# Selection of a crystal with a given longitudinal speed of sound from crystals that contain cobalt

Which of 15 crystals that contain cobalt has a longitudinal speed of sound of 6.46 km/s, within 0.07 km/s? The longitudinal speed of sound is calculated with MACE-MPA-0 in MACE 0.3.16, one candidate at a time. Each candidate is listed with its mean atomic mass, which is known beforehand.

```
candidate,structure,mean atomic mass (u)
Ti2Co3PtIr2,C2/m,107
Ti3Co3Si2Sn,P-62m,55
AlCo4SiO8,F-43m,30
FeCoNi6,Pmm2,58
CoPt3Si4,I4mm,95
CoAgRu2,P6/mmm,92
Co3Pd,C2/m,71
V13Co3,P4/mmm,52
NbCo2Cu,P3m1,69
Al3Co,Imm2,35
Fe3Co2,I4/mmm,57
CoNi5Ir2Si8,Pm,60
ZrHfCoP,P-1,90
Co4Ag3Pd,R-3m,83
NbCo4Mo,C2/m,71
```

Earlier results for crystals that contain cobalt show that a higher mean atomic mass mostly goes with a lower longitudinal speed of sound. This is used to guide the choice of candidates.

For AlCo4SiO8, the first candidate, a longitudinal speed of sound of 7.04 km/s is calculated.

The value exceeds the target. Next, V13Co3 is chosen for its higher mean atomic mass (52 u), and 6.50 km/s is obtained.

The search is ended here, since this crystal is the one sought. It was found after two runs.